### Searching among crystals of space group Cm for a given bulk modulus

The task is to find, among 15 crystals of space group Cm, one whose bulk modulus is 38.61 GPa within 7.00 GPa. Candidates are calculated one by one with MACE-MPA-0, using MACE.

As a starting point, the volume per atom of each candidate is taken from earlier calculations and shown in the table.

| candidate | volume per atom (Å³) |
|---|---|
| MgZnAl3InO8 | 10.76 |
| LaBi3O8 | 15.48 |
| Ta3AsP2 | 16.14 |
| Y3ScGaInN6 | 13.14 |
| Hf3Ta5C5 | 13.75 |
| Cu2GeTe3 | 27.96 |
| Si13Ge | 20.62 |
| GeSn3Pb4 | 37.40 |
| Ga2In3As3N2 | 21.03 |
| Zn3Al2GaIn3O12 | 11.82 |
| Ga3InN4 | 12.64 |
| ZnHgSe2 | 27.13 |
| SiGe4C5 | 12.08 |
| MgCdCuO3 | 13.50 |
| ZrTaNb5N7 | 11.30 |

Earlier results for crystals of space group Cm show that those with a larger volume per atom mostly have a lower bulk modulus. This trend guides the choice of candidates.

For SiGe4C5, the first candidate, the calculation gives 165.55 GPa. With the last value too high, ZnHgSe2 is taken next, as its volume per atom (27.13 Å³) is larger. The calculation yields 46.80 GPa. According to a straight line through the two most recent results, the target corresponds to a volume per atom of about 28.17 Å³. Of the crystals not yet calculated, Cu2GeTe3, with 27.96 Å³, lies nearest, and it gives 41.59 GPa. Thus Cu2GeTe3 is the crystal sought, with a value of 41.59 GPa, found after three runs.